### The phonon-limited resistivity at 300 K as a search criterion across crystals that contain tungsten

This search covers 10 crystals that contain tungsten. We seek a phonon-limited resistivity at 300 K of 6.3 μΩ cm within 0.6 μΩ cm. Each candidate is calculated in turn with r2SCAN in the unnamed plane-wave code. The Drude plasma energy of the candidates, from earlier calculations, is listed below.

```
candidate  structure  Drude plasma energy (eV)
WMo2          P4/mmm                      7.63
VW             Fd-3m                      7.30
NbW2CN2           Cm                      4.60
ZrWN            P3m1                      5.07
Al5W             R32                      4.39
TaNbRuW        F-43m                      3.52
Ta2WN3          Amm2                      4.27
TiTaW2          P4mm                      6.38
PtIrWMo         Pmmm                      6.21
V3W            Fm-3m                      7.86
```

The choice follows a trend from earlier results for crystals that contain tungsten: where the Drude plasma energy is higher, the phonon-limited resistivity at 300 K is mostly lower.

The first candidate is NbW2CN2. Its phonon-limited resistivity at 300 K comes out at 19.9 μΩ cm. Too high, so a crystal with a higher Drude plasma energy is tried: TiTaW2, at 6.38 eV, which gives 21.1 μΩ cm. Against expectation, TiTaW2 moved the result away from the target. Drude plasma energy is only part of the picture. The search continues. Since the value is too high, we try WMo2. Its Drude plasma energy of 7.63 eV is higher. The result is 6.4 μΩ cm. It meets the target within the tolerance. The search ends after three runs.